Calculations with r2SCAN-L in VASP are used to find the share of Mg replaced by Cu at which MgO (rock salt) has a volume per atom of 9.248 Å³, within 0.007 Å³. Runs are restricted to 0, 25, 50, 75 and 100 %.

A first run is made at 0 % and gives 9.220 Å³. 25 % was chosen next and gave 9.250 Å³. It was selected because the first run, made at an extreme setting, gave a value that was too low, which leaves only the settings on one side. The tolerance is met, and the search is concluded after two runs. Interpolation between the runs places exactly 9.248 Å³ at about 23.3 %.